The aim is to find, among 8 crystals of space group I-42d, a crystal whose band gap equals 0.49 eV to within 0.06 eV. Candidates are evaluated successively by LDA calculations with CP2K. The crystal structures entering these calculations had been optimized with PBEsol. The following table gives the known mean atomic mass for all candidates.

```
candidate,mean atomic mass (u)
MgSnAs2,73.21
MgSiAs2,50.56
Ge2SiN4,32.77
MgSiP2,28.58
InAlN2,42.45
InCuTe2,108.39
InCuSe2,84.08
MgGeAs2,61.69
```

Within crystals of space group I-42d, a higher mean atomic mass has mostly been found together with a smaller band gap in previous results, and this observation informs which candidate is examined next.

Calculation of the band gap of MgSiAs2, the first candidate, gives 1.38 eV.

The value lies above the target. The next candidate, MgSnAs2, has a higher mean atomic mass of 73.21 u and gives 0.46 eV.

After two runs, MgSnAs2 is found to meet the target, with 0.46 eV.